Search over biaxial strain in the (001) plane for a chosen maximum atomic spin moment of FeNiB2 (Imma)

This search looks for the biaxial strain in the (001) plane that brings the maximum atomic spin moment of FeNiB2 (Imma) to 0.89 μB, to within 0.01 μB, using PBE calculations in SIESTA. Before these calculations, all structures had been relaxed with PBEsol. Calculations can be performed at 0, +1.5, +3 and +4.5 % only.

The first run, at 0 %, gives 0.86 μB. With the first run at an end of the range and its value too low, only one direction is left to explore. The workflow continues with +3 %: 0.92 μB. A straight line through the last two runs reaches the target at about +1.5 %. The nearest available setting is +1.5 %, which gives 0.89 μB. This value is close enough to the target, and the search stops here.